**Locating a crystal with a specified minimum direct gap among crystals with the zinc-blende structure**

To find a crystal among 10 crystals with the zinc-blende structure with a minimum direct gap of 7.264 eV, within 0.200 eV, the candidates were calculated one by one with G0W0@PBE, using VASP 6.6.1. The structures used here had previously been relaxed with PBE. The following table lists the known mean atomic mass of each candidate.

| candidate | mean atomic mass (u) |
|---|---|
| AgBr | 93.9 |
| CuCl | 49.5 |
| MgO | 20.2 |
| SiC | 20.0 |
| MgSe | 51.6 |
| TiGe | 60.2 |
| CdSe | 95.7 |
| ScAs | 59.9 |
| BeS | 20.5 |
| AlP | 29.0 |

In selecting candidates, I relied on the trend found earlier for crystals with the zinc-blende structure: those with a higher mean atomic mass mostly showed a smaller minimum direct gap.

First, AgBr was calculated, with a result of 2.413 eV. The value fell short of the target, and BeS, whose mean atomic mass of 20.5 u was lower, was calculated next. It gave 7.161 eV. The search therefore ended with this crystal, which came within the tolerance of the target.